The aim is a density of states near the Fermi level of 0.407 states/eV per atom (within 0.010 states/eV per atom) among 8 films that contain zirconium. PBEsol calculations in VASP treat one candidate at a time. Earlier calculations give the mean nearest-neighbour distance of each candidate, as listed below.

| candidate | crystal structure | film | mean nearest-neighbour distance (Å) |
|---|---|---|---|
| Zr4CN3(010) | C2/m | 8.1 Å | 2.183 |
| ZrTaIr2Si2(100) | Pmn2_1 | 7.7 Å | 2.453 |
| ZrTiSi4(010) | Amm2 | 5.4 Å | 2.509 |
| ZrHfN2(10-10) | R-3m | 4.6 Å | 2.067 |
| ZrTiSi2(110) | Pmn2_1 | 9.7 Å | 2.503 |
| ZrTi2N3(001) | Immm | 9.2 Å | 2.089 |
| Zr3CN(0001) | R-3 | 21.1 Å | 2.227 |
| ZrHf2TiN4(010) | C2/m | 4.7 Å | 2.145 |

For films that contain zirconium, earlier results show that a larger mean nearest-neighbour distance mostly goes with a higher density of states near the Fermi level. This trend guides the choice of the next candidate. The calculation for ZrTiSi2(110) comes first and returns 0.557 states/eV per atom. Since the value is too high, Zr3CN(0001) is tried next, having a smaller mean nearest-neighbour distance of 2.227 Å. It yields 0.695 states/eV per atom. The result for Zr3CN(0001) moved away from the target, against the rule of thumb, so mean nearest-neighbour distance is not the only factor. The search continues. A smaller mean nearest-neighbour distance is needed, and ZrHfN2(10-10) (2.067 Å) is calculated next, returning 0.414 states/eV per atom. This crystal is the one sought, and the search ends after three runs.